The task: find the strain along [001] under uniaxial stress that gives Bi4Te3Se2S (Pm) a minimum direct gap of 0.47 eV, within 0.01 eV. We calculate with PBEsol+D3(BJ) in PySCF. PBE+D3(BJ) provides the relaxed structures. The calculations here start from them. Our data set gives results at -3, -2, -1 and 0 % only.

The search starts at 0 %, with a result of 0.55 eV.

The first run used a setting at one end of the range and gave a value that is too high. Only settings on one side remain. The next run therefore uses -1 %, which gives 0.52 eV.

We draw a straight line through the last two results. It hits the target near -2.7 %. We run at -3 %, the closest setting, and get 0.47 eV.

This meets the target of 0.47 eV. The search ends.